At what pressure does Cu3Pt (Cu3Au type) have a volume per atom of 12.18 Å³, within 0.02 Å³? revTPSS runs in VASP are used to find out. Runs are possible only at 0, 2.5, 5 and 7.5 GPa.

The first run, at 5 GPa, gives 12.05 Å³. The value so far is too low. Since pressure lowers the volume per atom, the next setting is 0 GPa. It gives 12.34 Å³.

Drawing a straight line through the last two results puts the target at about 2.8 GPa. The run at 2.5 GPa, the nearest setting, gives 12.19 Å³. Close enough to 12.18 Å³. The search stops after three runs.